# On the biaxial strain in the (0001) plane required for a prescribed volume per atom of ScAlN2 (P-3m1)

At which biaxial strain in the (0001) plane does the volume per atom of ScAlN2 (P-3m1) attain 9.76 Å³, within a tolerance of 0.02 Å³? This question is addressed by PBEsol calculations in VASP. Runs could be performed exclusively at -0.75, 0, +0.75 and +1.5 %, and no intermediate settings were considered.

The first run, at -0.75 %, gives 9.64 Å³. The value obtained so far is too low. Since stretching a crystal usually gives it more volume, the next run used +0.75 %, which gave 9.88 Å³.

A linear estimate based on the last two runs places the target near 0.00 %. The closest available setting is 0 %, which yields 9.76 Å³. This value lies within the tolerance, and the search therefore ends after three runs.